How I picked one of the crystals that contain yttrium for its minimum direct gap

Here the goal is a minimum direct gap of 1.54 eV, to within 0.10 eV, among 12 crystals that contain yttrium. I did the calculations one by one with AM05 in SIESTA 5.4.2. From earlier calculations I already had the formation energy of each candidate:

<table>
<tr><th>candidate</th><th>structure</th><th>formation energy (eV/atom)</th></tr>
<tr><td>YAgTeS</td><td>Pmm2</td><td>−1.0562</td></tr>
<tr><td>YScAlN3</td><td>P3m1</td><td>−1.7453</td></tr>
<tr><td>YAlN2</td><td>P3m1</td><td>−1.4150</td></tr>
<tr><td>Y3CCl5</td><td>P-62m</td><td>−1.3197</td></tr>
<tr><td>Y2CdSiO6</td><td>R-3</td><td>−2.7837</td></tr>
<tr><td>Y2Si2O7</td><td>C2/m</td><td>−3.2409</td></tr>
<tr><td>LaYNb2O8</td><td>I-4</td><td>−3.2810</td></tr>
<tr><td>YN</td><td>P6_3/mmc</td><td>−1.8698</td></tr>
<tr><td>Y2ScAlO6</td><td>P-6m2</td><td>−3.5224</td></tr>
<tr><td>YAlN2</td><td>P4/mmm</td><td>−1.2428</td></tr>
<tr><td>YScInN3</td><td>P3m1</td><td>−1.3579</td></tr>
<tr><td>La5YO9</td><td>P3m1</td><td>−3.4890</td></tr>
</table>

I chose the next candidate using a trend from earlier results: for crystals that contain yttrium, a higher formation energy mostly means a smaller minimum direct gap.

The first candidate is YAlN2 (P4/mmm), and its minimum direct gap comes out as 0.42 eV. To bring the value up, YN is chosen for its lower formation energy (−1.8698 eV/atom). Result: 0.85 eV. A straight line through the last two results puts the target at a formation energy of about −2.8759 eV/atom. Of the candidates left, Y2CdSiO6 comes nearest with −2.7837 eV/atom, and it gives 3.91 eV. After three runs, I have to stop here without a match. Going by the results so far and the rule I used to choose candidates, the crystal I'm after should have a formation energy between −2.7837 eV/atom and −1.8698 eV/atom, but none of the candidates I haven't tried yet falls in that range. The closest I got was 0.85 eV for YN.